**Screening crystals of space group Cm for a target estimated Vickers hardness**

The aim of this search is to find which of 13 crystals of space group Cm has an estimated Vickers hardness of 6.16 GPa, within 0.20 GPa. The estimated Vickers hardness is calculated for one candidate at a time with PET-OMat-S in UPET. The volume per atom of each candidate is known from earlier calculations and is listed below.

<table>
<tr><th>candidate</th><th>volume per atom (Å³)</th></tr>
<tr><td>In5Sb2AsP2</td><td>30.857</td></tr>
<tr><td>SiGe8SnC2</td><td>20.144</td></tr>
<tr><td>Al5InAs3P3</td><td>23.038</td></tr>
<tr><td>AlGa3Sb2P2</td><td>25.221</td></tr>
<tr><td>Si3Ge2Sn</td><td>23.700</td></tr>
<tr><td>Al6As5P</td><td>23.074</td></tr>
<tr><td>AlGa2In2As5</td><td>25.943</td></tr>
<tr><td>Si3GeSn4</td><td>28.353</td></tr>
<tr><td>Si4GeSn2C5</td><td>13.755</td></tr>
<tr><td>Al2Ga3SbAs3P</td><td>24.308</td></tr>
<tr><td>AlIn2N3</td><td>14.049</td></tr>
<tr><td>AlGa4InAs5P</td><td>24.181</td></tr>
<tr><td>Al2In4As3P3</td><td>25.836</td></tr>
</table>

Among crystals of space group Cm, earlier results indicate that a larger volume per atom mostly goes with a lower estimated Vickers hardness. The selection of candidates is guided accordingly. The first candidate is AlIn2N3, whose estimated Vickers hardness comes out as 10.60 GPa. The result lies above the target. Accordingly, SiGe8SnC2 was selected, whose volume per atom of 20.144 Å³ is larger. Its calculation yielded 7.09 GPa. A straight line through the last two results places the target at a volume per atom of about 21.759 Å³. Of the remaining candidates, Al5InAs3P3 comes nearest, at 23.038 Å³, and it gave 6.02 GPa. This identifies the crystal sought, and no further candidates need to be examined.